## Which biaxial strain in the (001) plane gives LuBi2ClO4 (P4/mmm) the minimum direct gap we want?

At which biaxial strain in the (001) plane does the minimum direct gap of LuBi2ClO4 (P4/mmm) reach 3.016 eV, within 0.010 eV? I answer this with TASK calculations in GPAW. The crystal structures come from an earlier relaxation with PBE. I can only run the calculations at -1.5, -1, -0.5 and 0 %, so the answer must be picked from these settings.

The first calculation is at 0 %. It gives 2.854 eV.

Too low on the first run, at a setting that cannot be pushed further: so the remaining candidates all lie on one side. The next run uses -0.5 % and gives 2.936 eV.

Drawing a straight line through the last two results, I expect the target near -0.99 %. I run the closest available setting, -1 %, and get 3.022 eV.

That is within the tolerance, which ends the search.